The task is to find, among 8 crystals of space group P4/nmm, one with a density of states at the Fermi level within 0.03 states/eV per atom of 1.31 states/eV per atom. Each candidate requires a separate PBEsol calculation in GPAW.

Known volume per atom of the candidates (earlier calculations):

```
candidate  volume per atom (Å³)
NiCu                       10.9
TiNi                       13.1
TiCu                       13.9
ZrPbS                      21.3
TiCo                       13.0
PtSi                       14.4
TiGe                       15.9
TiAg                       16.6
```

For crystals of space group P4/nmm, earlier results indicate that the density of states at the Fermi level is mostly lower where the volume per atom is larger. The search uses this as a guide.

1. TiAg is calculated first. Its density of states at the Fermi level is 0.59 states/eV per atom.
2. Too low. Next: TiCo, with a smaller volume per atom (13.0 Å³). Result: 1.05 states/eV per atom.
3. A straight line through the last two results puts the target at a volume per atom of about 11.0 Å³. Of the crystals left, NiCu comes nearest, with 10.9 Å³, and gives 1.29 states/eV per atom.

With this result the crystal matches the target of 1.31 states/eV per atom within the tolerance, and the search stops.